The goal is the pressure that brings the mean nearest-neighbour distance of Ba3Zr2Te3S4 (I4mm) to 2.74 Å, within 0.01 Å. We calculate with PBE in VASP 6.6.1. For this question, the data set offers runs at 0, 2, 4 and 6 GPa and nowhere else.

The search begins at 0 GPa, which gives 2.79 Å.
Because the value is too high and pressure usually brings the atoms closer together, the search chooses 4 GPa next. That run returns 2.73 Å.
That matches the target of 2.74 Å within the tolerance, and the search ends after two runs.